The aim is to find the biaxial strain in the (0001) plane that brings the density of ReMoSe2S2 (P-6m2) to 7.36 g/cm³, within 0.01 g/cm³. We answer this with rev-vdW-DF2 in VASP. The available settings are limited to 0, +0.5, +1 and +1.5 %.

At 0 %, the first calculation yields 7.47 g/cm³. The current value is too high. Since stretching a crystal usually lowers its density, the next run uses +1 % and gives 7.40 g/cm³. A linear estimate from the last two runs places the target near +1.57 %. We run the closest available setting, +1.5 %, and obtain 7.36 g/cm³. This lies within the tolerance of the target, and the search ends here.